Here the goal is a minimum direct gap of 4.40 eV, to within 0.20 eV, and the candidates are 16 crystals of two elements. Using WC in FLEUR MaX-R8.1, we calculate them one at a time. The structures themselves were not relaxed in these calculations. That step had been done earlier with r2SCAN. The mean atomic mass of every candidate is already known:

<table>
<tr><th>candidate</th><th>structure</th><th>mean atomic mass (u)</th></tr>
<tr><td>La2O3</td><td>P6/mmm</td><td>65</td></tr>
<tr><td>PbTe</td><td>rock salt</td><td>167</td></tr>
<tr><td>BN</td><td>zinc blende</td><td>12</td></tr>
<tr><td>BiCl3</td><td>P6_3/m</td><td>79</td></tr>
<tr><td>GaN</td><td>rock salt</td><td>42</td></tr>
<tr><td>SnS2</td><td>Fd-3m</td><td>61</td></tr>
<tr><td>MgH2</td><td>rutile</td><td>9</td></tr>
<tr><td>SnS</td><td>Pnma</td><td>75</td></tr>
<tr><td>GeC</td><td>P3m1</td><td>42</td></tr>
<tr><td>CsF</td><td>rock salt</td><td>76</td></tr>
<tr><td>Rb2Se</td><td>antifluorite</td><td>83</td></tr>
<tr><td>Cu2O</td><td>Cmcm</td><td>48</td></tr>
<tr><td>BeS</td><td>zinc blende</td><td>21</td></tr>
<tr><td>ZrO2</td><td>P4_2/nmc</td><td>41</td></tr>
<tr><td>PbS</td><td>P6_3/mmc</td><td>120</td></tr>
<tr><td>SiGe</td><td>I-4m2</td><td>50</td></tr>
</table>

Previous results give us a rule of thumb for crystals of two elements. When their mean atomic mass is higher, their minimum direct gap is mostly smaller, and this guides the choice.

1. First up is PbTe, and its minimum direct gap is 0.71 eV.
2. Since the value falls short, we look for a lower mean atomic mass and choose PbS, with 120 u. Its result is 1.33 eV.
3. The result is below the target, so we turn to a crystal with a lower mean atomic mass, namely SnS2 (61 u), which gives 1.21 eV.
4. SnS2 breaks the rule of thumb. Its result lies further from the target, which shows that the mean atomic mass alone does not decide the outcome. Since the value falls short, we look for a lower mean atomic mass and choose MgH2, with 9 u. Its result is 4.45 eV.

That matches the target of 4.40 eV, so this crystal is the one the search was after.